Among 14 crystals of space group P-43m, one is sought whose electronic permittivity equals 9.051, to within 0.200. Candidates are calculated one after another with r2SCAN, using the unnamed plane-wave code. For each candidate the minimum direct gap is known from prior calculations, as set out below.

```
candidate   minimum direct gap (eV)
Hf3TiO8                         4.0
Mg3ZnSe4                        2.8
Mg3ZnS4                         3.6
Hf3SnO8                         4.7
Be4SeS3                         3.1
Mg3ZnTe4                        2.4
ZrSn3C4                         2.5
Be4S3O                          3.0
Si3SnC4                         2.1
Na3CuI4                         2.6
Hf3GeO8                         4.9
TaCu3Se4                        2.2
CuBC4N4                         3.6
Li4Zn4AsP3                      1.3
```

For crystals of space group P-43m, the electronic permittivity has been found in most cases to decrease as the minimum direct gap increases, which informs the selection of the next candidate. The first candidate is Mg3ZnTe4, and its electronic permittivity comes out at 5.566. This result is too low, so a crystal with a smaller minimum direct gap is taken next: Si3SnC4, whose minimum direct gap is 2.1 eV. It gives 7.337. Because this value is below the target, the next calculation concerns Li4Zn4AsP3, whose minimum direct gap is smaller, at 1.3 eV. It returns 9.080. With this value the search is complete, as this crystal meets the requirement.